I looked for the strain along [0001] under uniaxial stress at which the volume per atom of ZrTa2C3 (P-3m1) hits 11.825 Å³ (tolerance 0.007 Å³), using r2SCAN in the unnamed code. Runs are only available at 0, +0.8, +1.6 and +2.4 %.

Starting at 0 %: 11.681 Å³.
The value is too low, and since stretching a crystal usually gives it more volume, the next run uses +1.6 %. It gives 11.777 Å³.
Drawing a straight line through the last two results gives about +2.40 %. At +2.4 %, the closest setting, the result is 11.827 Å³.
That meets the target of 11.825 Å³ within the tolerance, so no further runs are needed.